For Ga3As2N (I-4m2), the question is which biaxial strain in the (001) plane gives a mean nearest-neighbour distance of 2.2467 Å within 0.0010 Å. Each run is an LDA calculation in GPAW 26.7.0. The entries for this crystal cover -0.8, 0, +0.8 and +1.6 % and no other settings.

First run: 0 %, giving 2.2339 Å. The value so far is too low. Since stretching a crystal usually moves its atoms apart, the next run uses +1.6 %, which gives 2.2473 Å. The result meets the target of 2.2467 Å within the tolerance. The search is complete.